Screening crystals of two elements for a wanted mean nearest-neighbour distance

Goal: among 13 crystals of two elements, find one with a mean nearest-neighbour distance of 2.47 Å (tolerance 0.04 Å). Each candidate is calculated separately in the unnamed code at the PBEsol level. Candidates with their known mean atomic mass:

```
candidate         mean atomic mass (u)
HfS (NiAs type)                    105
Si5Pb3 (Pmm2)                       95
TiB (Cmcm)                          29
V3Ga (Pm-3n)                        56
Zr3Ag (I4/mmm)                      95
Fe4N (P-43m)                        47
Si3C (Cm)                           24
Ta3W5 (Im-3m)                      183
IrRu3 (Imm2)                       124
TaNi2 (I4/mmm)                      99
Si2Ge (C2/m)                        43
SnPb3 (P6_3/mmc)                   185
TaB2 (I4_1/amd)                     68
```

For crystals of two elements, earlier results link a higher mean atomic mass with a larger mean nearest-neighbour distance in most cases. Candidates are picked with this in mind.

First candidate: Si3C, with a mean nearest-neighbour distance of 1.98 Å. The result is below target. Next comes TaB2, whose mean atomic mass is higher at 68 u, and it gives 1.99 Å. To bring the value up, IrRu3 is chosen (mean atomic mass 124 u, higher). Result: 2.64 Å. A straight line through the last two results puts the target at a mean atomic mass of about 109 u. Nearest among those left is HfS (105 u), which gives 2.59 Å. Since the value is too high, a crystal with a lower mean atomic mass is chosen next. This is Si5Pb3, with 95 u, and it gives 2.48 Å. Close enough to 2.47 Å, so this crystal is the answer. Stopped after five runs.